## Target Fermi velocity within crystals that contain gallium

Which of these 11 crystals that contain gallium has a Fermi velocity of 1.4 ×10⁵ m/s, give or take 0.3 ×10⁵ m/s? We work through them one by one with PBEsol runs in Quantum ESPRESSO. The crystal structures were relaxed beforehand with PBE.

Known mean atomic mass values for the candidates:

```
candidate     structure  mean atomic mass (u)
GaSb              I-4m2                 95.74
GaInSbN            P3m1                 80.08
Ga2CoAg            Amm2                 76.56
MnGa             P4/mmm                 62.33
GaCuAg              R3m                 80.38
Ga2Au      antifluorite                112.14
Mn3Ga             Fm-3m                 58.63
GaSbN2            P-4m2                 54.87
AlGaAsN             R3m                 46.41
AlGa3            I4/mmm                 59.04
GaSb               Immm                 95.74
```

The choice is guided by earlier results for crystals that contain gallium, where a higher mean atomic mass mostly came with a higher Fermi velocity.

Run 1 is Ga2CoAg, and the Fermi velocity comes out as 5.5 ×10⁵ m/s.

The last result is above the target, so the search moves to a lower mean atomic mass. Mn3Ga, with 58.63 u, gives 1.4 ×10⁵ m/s.

So this crystal is the one the search was after. Done after two runs.